A search among crystals that contain aluminium for a chosen Debye temperature

This section describes a search among 12 crystals that contain aluminium for a Debye temperature of 391 K, allowing 20 K. Candidates are calculated one at a time with r2SCAN in the unnamed plane-wave code. The mean atomic mass of each candidate is already known and is listed in the table below.

| candidate | mean atomic mass (u) |
|---|---|
| Al3Ga2InP6 (P31m) | 43.42 |
| AlCu2Ag (P-3m1) | 65.49 |
| AlGaInP3 (P6_3mc) | 50.74 |
| AlGaBi2 (P3m1) | 128.67 |
| Al4Co2CuRu (I4/mmm) | 48.80 |
| LaYAl2O6 (P4/mmm) | 37.78 |
| AlB2Sb3 (C222_1) | 68.98 |
| TiAl2Cu (P4/mmm) | 41.34 |
| Al3InN4 (P-43m) | 31.47 |
| AlIn2Sb3 (Imm2) | 103.65 |
| AlGa2N3 (I-4m2) | 34.74 |
| Al2Ru (Pnma) | 51.68 |

The search is guided by a trend seen in earlier results for crystals that contain aluminium, namely that those with a higher mean atomic mass mostly have a lower Debye temperature.

The search opens with AlGaBi2, which gives 201 K.

The result lies below the target, and we therefore turn to a crystal with a lower mean atomic mass: AlIn2Sb3, whose mean atomic mass is 103.65 u. It gives 229 K.

To raise the value, the next candidate is AlB2Sb3, with a lower mean atomic mass, namely 68.98 u. Its result is 393 K.

With this value inside the tolerance, the search is complete after three runs, and this crystal is the one sought.